# Finding the biaxial strain in the (010) plane that gives Si3Ge3N8 (C2) the wanted band gap

For Si3Ge3N8 (C2), the task is to tune the biaxial strain in the (010) plane until the band gap is 2.39 eV to within 0.01 eV. The calculations were done with PBE in GPAW. The calculations can only be done at 0, +0.75, +1.5 and +2.25 %. Any answer has to come from that set.

At 0 %, the first calculation comes out at 2.64 eV. Since the first run used an extreme setting and its value was too high, the search can only move one way from there. The next run, with +1.5 %, gave 2.49 eV. A straight-line fit to the last two runs points to about +2.50 %. The nearest setting is +2.25 %, with a result of 2.39 eV. That sits within the tolerance of the target, so no further runs are needed. Total: three runs.